Band gap of crystals of space group Imm2 that contain arsenic: locating a target value

Among 9 crystals of space group Imm2 that contain arsenic, we look for one with a band gap of 0.825 eV, to within 0.060 eV. Candidates are calculated one after another with r2SCAN in VASP.

The following table lists the mean atomic mass of the candidates, which is known beforehand.

```
candidate	mean atomic mass (u)
Al2In2Sb3As	90.5
B5Sb3As2	56.9
In3Sb2As	110.5
Al2Ga3As2P3	50.6
AlIn2AsN2	59.9
Al2Ga3As5	63.8
B5As2P3	29.7
Ga5As3N2	60.1
Al2GaSb2As	73.7
```

The choice is guided by earlier results for crystals of space group Imm2 that contain arsenic: in these, a higher mean atomic mass mostly comes with a smaller band gap.

The first candidate is B5As2P3. Its band gap comes out at 1.265 eV. Too high. Next is a crystal with a higher mean atomic mass, namely Al2Ga3As2P3 (50.6 u), which gives 1.775 eV. For Al2Ga3As2P3, the value moved away from the target. This shows that the mean atomic mass is not the only factor. We continue. Since the value exceeds the target, we move to a higher mean atomic mass and take Al2GaSb2As, whose mean atomic mass is 73.7 u. The result is 0.818 eV. This is the crystal that was looked for. The search took three runs.